# Screening crystals of space group P-3m1 for a target longitudinal speed of sound

Task: find which of 11 crystals of space group P-3m1 has a longitudinal speed of sound of 7.640 km/s, within 0.100 km/s. The longitudinal speed of sound is calculated for one candidate at a time, with PET-OMat-S in UPET.

Known mean atomic mass for all candidates:

```
candidate   mean atomic mass (u)
KIrS2                      73.86
ZrCrN2                     42.81
ScTiN2                     30.21
BaCaLi2Sb2                 72.47
Zr3CN2                     52.28
TiV2Fe3                    52.88
ZnFeTe2                    94.11
NiAg                       83.28
ZrTaC2                     74.05
Co3Cu                      60.09
Co5AuSn6                  100.32
```

The choice follows a trend seen in earlier results. For crystals of space group P-3m1, those with a higher mean atomic mass mostly have a lower longitudinal speed of sound. Start: Co5AuSn6, with a longitudinal speed of sound of 4.030 km/s. The result is below target. We move to a lower mean atomic mass and pick Co3Cu (60.09 u). Result: 5.439 km/s. Below target. Next candidate: ZrCrN2, whose mean atomic mass is lower at 42.81 u. Result: 7.600 km/s. This is the crystal in question, and the search is done.